### Adjusting the strain along [100] under uniaxial stress to reach a target minimum direct gap in BaTiO3 (P4mm)

At which strain along [100] under uniaxial stress does the minimum direct gap of BaTiO3 (P4mm) reach 3.648 eV, within 0.005 eV? To answer this I ran calculations with HSE06 in VASP. The calculations used crystal structures that had previously been relaxed with PBEsol. Only the settings -1, -0.5, 0, +0.5 and +1 % can be run, and no values in between.

The first run, at 0 %, gave 3.601 eV. Since the value was too low and the direction was not yet known, I made a second run at -0.5 %, obtaining 3.627 eV.

Drawing a straight line through the last two results, one arrives at about -0.90 %. The closest setting available is -1 %, and it gave 3.645 eV. As this is within the tolerance, no further runs were needed. The search took three runs in total.